**Searching crystals of the CsCl type for a given maximum zone-centre phonon frequency without LO shift**

Among 12 crystals of the CsCl type, we are looking for one with a maximum zone-centre phonon frequency without LO shift of 239.3 cm⁻¹, within 6.0 cm⁻¹. We compute the maximum zone-centre phonon frequency without LO shift for one crystal after another, using PBE in GPAW. We start from what earlier calculations tell us about the mean nearest-neighbour distance of each candidate:

| candidate | mean nearest-neighbour distance (Å) |
|---|---|
| ZnNi | 2.502 |
| TiOs | 2.678 |
| FePt | 2.651 |
| InRh | 2.805 |
| GaRu | 2.623 |
| ZnCu | 2.569 |
| TiFe | 2.561 |
| CoGe | 2.539 |
| BaCd | 3.695 |
| AlIr | 2.614 |
| CsCl | 3.635 |
| CoPt | 2.613 |

Earlier results for crystals of the CsCl type show that those with a larger mean nearest-neighbour distance mostly have a lower maximum zone-centre phonon frequency without LO shift, and we use this to guide the choice.

First up is ZnCu, with a maximum zone-centre phonon frequency without LO shift of 192.8 cm⁻¹. With the value below the target, ZnNi is tried next for its smaller mean nearest-neighbour distance of 2.502 Å. The result is 235.6 cm⁻¹. This is the one, so we stop the search here.